Sought: the thickness of a film with (11-20) faces that gives MgZn2O3 (P3m1) a mean nearest-neighbour distance of 1.887 Å, within 0.002 Å. All runs were made with PBEsol in Quantum ESPRESSO 7.5. No settings other than 4.8, 6.5, 8.1 and 9.7 Å were considered in the calculations.

A first run is made at 9.7 Å. It gives 1.924 Å. The extreme setting used first gave too high a value. Consequently, only the settings on one side were left to be tried, and the run with 8.1 Å followed, yielding 1.917 Å. Since the target was approached but not reached, the setting is moved further, to 6.5 Å. This gives 1.901 Å. The last step did not go far enough, although in the right direction. The next run is made at 4.8 Å, yielding 1.888 Å. The target 1.887 Å is thereby reached within the tolerance, and no further runs were made.

A complete record of the runs, arranged in the order in which they were made, is given in the table below.

| thickness (Å) | mean nearest-neighbour distance (Å) |
|---|---|
| 9.7 | 1.924 |
| 8.1 | 1.917 |
| 6.5 | 1.901 |
| 4.8 | 1.888 |